This entry searches 11 crystals that contain molybdenum for a Fermi velocity of 7.5 ×10⁵ m/s, within 0.1 ×10⁵ m/s. Each candidate is calculated in turn with WC in GPAW 26.7.0. All calculations start from structures that had been relaxed with PBE.

The table below gives the known mean atomic mass of every candidate.

| candidate | mean atomic mass (u) |
|---|---|
| NbMo (Cmmm) | 94 |
| IrMo (Pmma) | 144 |
| CrMoCN (R3m) | 43 |
| WMoN2 (P-6m2) | 77 |
| TaMoN2 (P-6m2) | 76 |
| NbMoN2 (P-6m2) | 54 |
| WMoN2 (P4/mmm) | 77 |
| MnMoN2 (P-6m2) | 45 |
| TiMoCN (R3m) | 42 |
| MoN (NiAs type) | 55 |
| VMoN2 (P-6m2) | 44 |

Earlier data on crystals that contain molybdenum link the mean atomic mass to the Fermi velocity. A higher mean atomic mass there mostly means a higher Fermi velocity. This directs the search.

1. Starting with VMoN2 gives 4.2 ×10⁵ m/s.
2. The result is below the target. The next candidate should have a higher mean atomic mass. NbMo, at 94 u, gives 7.5 ×10⁵ m/s.

The search ends with this crystal, after two runs. Its result is within the tolerance.